Calculations with revTPSS, run in VASP, are made one candidate at a time to find which of 12 crystals that contain silicon reaches a band gap of 2.250 eV, within 0.090 eV. The crystal structures had been relaxed with PBE before these calculations. The table below lists the mean atomic mass of each candidate, which is already known.

| candidate | structure | mean atomic mass (u) |
|---|---|---|
| TiPtSi | half-Heusler | 90.34 |
| Si9Ge5 | Cm | 43.99 |
| MoSiC2 | R3m | 37.01 |
| TaNb2Si6 | C222 | 59.47 |
| Si2GeSnO8 | Cmm2 | 31.29 |
| Si9Ge5 | R3m | 43.99 |
| Zr3Si3N8 | Pm | 33.57 |
| TaSi2 | P6_222 | 79.04 |
| Ni2SiGe | Pmc2_1 | 54.53 |
| WSiO5 | I4mm | 41.70 |
| MoSiC2 | P3m1 | 37.01 |
| Si4GeSn2CO16 | C2 | 28.77 |

The choice here is guided by earlier results for crystals that contain silicon: a higher mean atomic mass mostly comes with a smaller band gap. We start with WSiO5, which gives 1.677 eV. This is too low, so a crystal with a lower mean atomic mass is tried next: Si2GeSnO8, whose mean atomic mass is 31.29 u. It gives 2.267 eV. The result is close enough to 2.250 eV, so this crystal is the one the search was looking for.